# Finding the biaxial strain in the (001) plane that gives Fe3RhN (Pm-3m) a chosen in-plane stress

Let me now determine at which biaxial strain in the (001) plane the in-plane stress of Fe3RhN (Pm-3m) equals -2.432 GPa to within 0.400 GPa. I calculate it with PBE, running Quantum ESPRESSO. The runs I have available cover -1, -0.5, +0.5 and +1 % and nothing in between.

At -1 % I obtain -3.665 GPa. The current result is too low. I use the fact that more stretching needs more tensile stress, so +0.5 % is the natural next step. It gives 1.662 GPa. From a straight line through the two latest points I estimate about -0.65 %. So I run at -0.5 %, the nearest setting available, and find -1.763 GPa. I cannot reach -2.432 GPa with the settings available. The neighbours -1 % and -0.5 % bracket it without either being within the tolerance. My best choice is -0.5 %, with -1.763 GPa, and a straight line between the two results suggests about -0.68 %.